## Matching a wanted surface energy across films with (100) faces that contain tungsten

Which of 9 films with (100) faces that contain tungsten has a surface energy of 3.314 J/m², within 0.100 J/m²? We calculate the surface energy for one candidate at a time, with PBE in Quantum ESPRESSO. We already know the mean nearest-neighbour distance of every candidate from earlier calculations. Here they are.

| candidate | crystal structure | film | mean nearest-neighbour distance (Å) |
|---|---|---|---|
| WMo(100) | Cmmm | 6.4 Å | 2.61 |
| TiWO5(100) | Pmn2_1 | 7.6 Å | 1.78 |
| RuWO4(100) | Cmmm | 6.8 Å | 1.90 |
| WP(100) | Pnma | 5.8 Å | 2.44 |
| WSiGe(100) | I4mm | 4.9 Å | 2.52 |
| VWO4(100) | Cmmm | 6.6 Å | 1.87 |
| Ta2WMo2(100) | C2/m | 6.5 Å | 2.64 |
| NbW(100) | Cmmm | 11.3 Å | 2.72 |
| RuWN(100) | P4/nmm | 4.2 Å | 2.01 |

We draw on earlier results for films with (100) faces that contain tungsten. In these, a larger mean nearest-neighbour distance mostly means a higher surface energy. That steers the choice.

1. First we calculate TiWO5(100). We get 0.445 J/m².
2. This is too low. So we pick a crystal with a larger mean nearest-neighbour distance: NbW(100), with 2.72 Å. It gives 3.316 J/m².

This crystal meets the target. No further calculation is needed.